The aim was a density of 6.73 g/cm³ for ZrHfTeSe3 (P3m1), within 0.01 g/cm³, by adjusting the biaxial strain in the (0001) plane. All runs were rev-vdW-DF2 calculations in Quantum ESPRESSO. Bear in mind that the only settings available for runs are -0.5, 0, +0.5 and +1 %.

The first run, at +0.5 %, gave 6.63 g/cm³.

So far the value had come out too low. As stretching a crystal usually lowers its density, the sensible next step was −0.5 %, and that run gave 6.73 g/cm³.

That falls within the tolerance, so no further runs were needed.